Calculations with PBEsol in VASP serve to find the thickness of a film with (10-10) faces at which the surface energy of BN (wurtzite) equals 0.363 J/m² within 0.040 J/m². No settings other than 4.4, 6.6, 8.8 and 11 Å were accessible to the calculations.

The initial run at 11 Å yields 2.299 J/m². The first run, at the extreme end of the available settings, gives a value above the target, so only the settings on one side remain. The next is 6.6 Å, which gives 0.367 J/m². The result meets the target of 0.363 J/m² within the tolerance, so the search stops here.